For CdZnS2 (P3m1), the strain along [11-20] under uniaxial stress is to be found at which the volume per atom comes to 23.29 Å³ ± 0.01 Å³. Each setting is calculated with PBE in Quantum ESPRESSO. Within this protocol, a run can be made at each of 0, +1, +2 and +3 %, and at no setting outside this list.

The first run, at +1 %, gives 23.13 Å³. Because stretching a crystal usually gives it more volume, a result that is too low tells us which side to search next. The protocol takes +2 % and obtains 23.21 Å³. A linear estimate from the last two points puts the target near +3.0 %, so the run is made at +3 %, the closest setting available, and gives 23.29 Å³. With this the target of 23.29 Å³ is met within the tolerance, and the search is complete.